**Tuning the density of SiGe3O8 (Pmmm) by adjusting the share of Ge replaced by Sn**

At what share of Ge replaced by Sn does the density of SiGe3O8 (Pmmm) reach 5.811 g/cm³, to within 0.060 g/cm³? Calculations with rigid-ion Morse in LAMMPS answer the question. Any answer has to come from a short list, since runs are available at 0, 33.3, 66.7 and 100 % and nowhere in between.

The opening run is made at 0 % and returns 5.661 g/cm³.

The search began at an extreme setting, and the result came out too low. That leaves settings on one side only. Trying 33.3 % next gives 5.941 g/cm³.

Neither 0 % nor 33.3 % will do, although the target of 5.811 g/cm³ sits between their results. These are neighbouring settings, so nothing in between is available. The best that can be offered is 33.3 %, at 5.941 g/cm³, while a linear estimate places the ideal setting near 18 %.